**Fermi velocity of CoNiRu (P3m1) as a function of biaxial strain in the (0001) plane**

Calculations with PBEsol in SIESTA are used to find the biaxial strain in the (0001) plane at which CoNiRu (P3m1) attains a Fermi velocity of 2.908 ×10⁵ m/s, to within 0.006 ×10⁵ m/s. Calculations are available only at the settings 0, +1, +2 and +3 %.

At 0 %, the initial run gives 3.003 ×10⁵ m/s.

The value from the first run, made at the end of the available range, is too high. The search accordingly moves to the settings that remain on one side, beginning with +1 %, which gives 2.963 ×10⁵ m/s.

A straight line through the last two runs reaches the target at about +2.4 %. The nearest available setting is +2 %, which gives 2.911 ×10⁵ m/s.

The target of 2.908 ×10⁵ m/s is thereby met within the tolerance, and the search ends after three runs.